To find the pressure at which TaNbO5 (Pm) has a volume per atom of 12.334 Å³ (within 0.080 Å³), I ran r2SCAN calculations in VASP 6.6.1. The set of possible settings is fixed: 0, 2.5, 5 and 10 GPa.

I started at 0 GPa, which gives 13.837 Å³. So far the value is too high. The next setting follows from the fact that pressure lowers the volume per atom, which points to 5 GPa. Its result is 13.530 Å³. The change was in the right direction but fell short, so I continued to 10 GPa, which gives 12.326 Å³. That is within the tolerance, so the search stops here. The runs, interpolated, place exactly 12.334 Å³ at around 9.97 GPa.